We look for the share of Pt replaced by Pd that brings the formation energy of Pt4Si3Ge (Pm) to -0.503 eV/atom, allowing a deviation of 0.005 eV/atom. Each run uses PBE in GPAW 26.7.0. Only the settings 0, 25, 50, 75 and 100 % are available for the runs, so the answer has to be one of these.

At 0 %, the first calculation gives -0.594 eV/atom. Next comes 25 %, which gives -0.574 eV/atom. It is chosen because the first run, made at the extreme setting, gave a value that was too low, so only settings on the opposite side are left to try. Since the last step helped but fell short, the next run goes further, to 50 %, and gives -0.556 eV/atom.

The last step went the right way but not far enough, so the next run is at 75 %, further on. It gives -0.532 eV/atom. We are moving the right way but have not arrived yet, so we continue to 100 %. The result is -0.502 eV/atom. No more runs are needed, since this result is within the tolerance of the target. An interpolation between the runs places exactly -0.503 eV/atom at about 99.2 %.

The runs described so far are summarised in the following table, in the order they were made.

| share replaced (%) | formation energy (eV/atom) |
|---|---|
| 0 | -0.594 |
| 25 | -0.574 |
| 50 | -0.556 |
| 75 | -0.532 |
| 100 | -0.502 |